**Selecting from crystals of space group P-3m1 by elastic constant C11**

The aim is to find, among 12 crystals of space group P-3m1, one with an elastic constant C11 of 170 GPa (tolerance 4 GPa). Each candidate is calculated in turn with rVV10 in the unnamed plane-wave code.

From earlier calculations, the candidates have the following volumes per atom:

```
candidate  volume per atom (Å³)
TaWSe4                     22.2
MnGa2S4                    21.3
Zr2Te3Se                   30.2
Nb3SnS8                    21.6
Sc2Ge2Te5                  29.8
NiH2O2                      7.9
NiPtO4                     11.1
FeH2O2                      8.4
Sc2Ge2Se5                  24.4
YI                         35.6
PtSnS4                     21.3
CrGa2S4                    20.8
```

Following earlier results for crystals of space group P-3m1, in which a larger volume per atom mostly came with a lower elastic constant C11, the choice is made accordingly.

1. For TaWSe4, the first candidate, the result is 157 GPa.
2. Since the value is too low, we pick CrGa2S4 with its smaller volume per atom (20.8 Å³) and obtain 62 GPa.
3. With CrGa2S4, the value went the wrong way, which shows that the volume per atom is not the only factor. We go on. Since the value is too low, we pick NiH2O2 with its smaller volume per atom (7.9 Å³) and obtain 167 GPa.

That matches 170 GPa within tolerance, and this crystal is the one looked for, found after three runs.